Goal: a minimum direct gap of 1.051 eV (tolerance 0.100 eV) among 11 crystals that contain indium. Method: HSE06@PBE in GPAW, one candidate per run. All structures used here had first been relaxed with PBE.

The candidates and their known mean atomic mass are as follows.

| candidate | mean atomic mass (u) |
|---|---|
| AlGa3In2N6 (P3m1) | 46 |
| Ga3InB4O12 (R32) | 28 |
| Al3InAs4 (P-43m) | 62 |
| K2NaInAs2 (Ibam) | 61 |
| LiInF4 (R-3m) | 33 |
| AlGaIn2N4 (Fmm2) | 48 |
| GaInO3 (R-3) | 47 |
| InAgSeS (I2_12_12_1) | 83 |
| Mg2In2O5 (P6_3/mmc) | 40 |
| Ba2TaInO6 (P4/mmm) | 67 |
| YGa9In2N12 (P1) | 46 |

Earlier results for crystals that contain indium link the two properties: a higher mean atomic mass mostly means a smaller minimum direct gap. I pick the candidate accordingly.

1. I started with Ba2TaInO6 and obtained 3.862 eV.
2. The result is above the target. Next came InAgSeS, with a higher mean atomic mass of 83 u, which gave 1.047 eV.

With this result inside the tolerance, I have found the crystal, after two runs.